# Target minimum direct gap for K4ZnAs2 (R-3m): search over pressure

The question for K4ZnAs2 (R-3m) is which pressure gives a minimum direct gap of 1.024 eV within 0.009 eV. Runs with PBEsol in GPAW settle it. Runs are possible only at 0, 0.5, 1 and 1.5 GPa, so the answer is limited to these settings.

We start at 0 GPa and obtain 0.847 eV.

Run one was made at the edge of the available settings. Its value was too low, which leaves settings on one side only. Setting 0.5 GPa comes next and gives 0.910 eV.

A linear estimate from the last two runs puts the target near 1.40 GPa. We run at 1.5 GPa, the closest available setting, and obtain 1.024 eV.

This is within the tolerance, so the search stops here.